## AlSb (zinc blende): setting the electron affinity by thickness of a film with (110) faces

This brief seeks the thickness of a film with (110) faces that brings the electron affinity of AlSb (zinc blende) to 4.868 eV within 0.040 eV, using PBE in Quantum ESPRESSO. The choice of setting is confined to 6.6, 11, 15.4 and 19.8 Å.

Starting at 15.4 Å gives 4.208 eV. As the value is too low and the direction is not yet known, the next run is at 11 Å. It yields 4.251 eV. The last step helped but did not reach the target. The next run, at 6.6 Å, gives 4.848 eV. The result is close enough to the target, and no further runs are needed.

Each run mentioned above appears in the following table, earliest first.

\begin{tabular}{lr}
\hline
thickness (Å) & electron affinity (eV) \\
\hline
15.4 & 4.208 \\
11 & 4.251 \\
6.6 & 4.848 \\
\hline
\end{tabular}